## Band gap among crystals that contain lead

Our aim was to find a candidate among 10 crystals that contain lead with a band gap within 0.090 eV of 1.919 eV. The calculations were done one crystal at a time in GPAW with local orbitals with PBE. The structures we used were relaxed beforehand with a different method, PBEsol. To guide the search, the table shows the known mean atomic mass of each candidate.

```
candidate,structure,mean atomic mass (u)
ScTaPb2O6,Fm-3m,73.6
TaPb2SbO6,Amm2,81.3
HfSi2PbO8,I-4m2,47.5
GeSnPb6,Amm2,179.3
Pb2TeS,P3m1,143.5
PbSe,rock salt,143.1
SnPb3TeSe2S,Fmm2,132.2
ScPb2BiO6,Fm-3m,76.4
Zn2GePbO6,R3,50.7
PbTiO3,I4/m,60.6
```

To pick candidates, we used a trend from earlier results for crystals that contain lead. There, a higher mean atomic mass mostly comes with a smaller band gap.

We started with ScTaPb2O6, which gives 2.568 eV.

The value is above the target, so we picked SnPb3TeSe2S, which has a higher mean atomic mass (132.2 u). Its result is 0.000 eV.

Following a straight line through the last two points, the target should be at a mean atomic mass of roughly 88.4 u. TaPb2SbO6 (81.3 u) is the closest remaining candidate, and it gives 0.623 eV.

The value is below the target, so we picked ScPb2BiO6, which has a lower mean atomic mass (76.4 u). Its result is 1.939 eV.

This crystal fits the target of 1.919 eV, and the search ends after four runs.